Using PBEsol in GPAW 26.7.0, candidates among 11 crystals that contain barium are calculated one by one until one has a band gap within 0.100 eV of 0.973 eV.

Given data: the formation energy of every candidate, taken from earlier calculations.

\begin{tabular}{lrr}
\hline
candidate & structure & formation energy (eV/atom) \\
\hline
BaCaMg4As4 & P2/m & -0.9234 \\
BaCaW2S6 & P4/mmm & -0.9661 \\
BaZrSeO2 & P4/mmm & -2.5512 \\
BaNbAl2O6 & R32 & -2.5641 \\
BaSrCl4 & P4/mmm & -2.6027 \\
BaSrCeSnO6 & Pmmm & -2.7053 \\
BaZrHfSnO6 & Fmm2 & -2.9485 \\
BaTaNO2 & P4/mmm & -2.3884 \\
BaNb2PbO6 & P4/mmm & -2.5096 \\
Ba2SiGe & Amm2 & -0.5511 \\
Ba3Si2 & P4\_32\_12 & -0.4119 \\
\hline
\end{tabular}

Since earlier results for crystals that contain barium mostly pair a higher formation energy with a smaller band gap, this trend directs the search.

The search begins with Ba3Si2, which gives 0.365 eV.

Below the target: a lower formation energy is needed, and BaCaMg4As4, at -0.9234 eV/atom, gives 1.017 eV.

The calculation for BaCaMg4As4 gives 1.017 eV, which meets the target. In total, two runs were made.